For Ag3Pt (Cu3Au type), the minimum optical phonon frequency depends on the biaxial strain in the (001) plane. The aim is a minimum optical phonon frequency of 100.22 cm⁻¹, within 0.80 cm⁻¹. We calculate it with PBEsol in VASP. The choice of setting is limited. A run can be made at 0, +0.75, +1.5 and +2.25 % only.

The search starts at 0 %, which gives 117.65 cm⁻¹. The value from the first run is too high. That run used the outermost setting, so nothing lies further in that direction. We therefore turn to +0.75 %, and obtain 113.49 cm⁻¹. The step was in the right direction but too small. The next setting is +2.25 %. There the value is 100.69 cm⁻¹. That value falls within the tolerance, and the search stops here.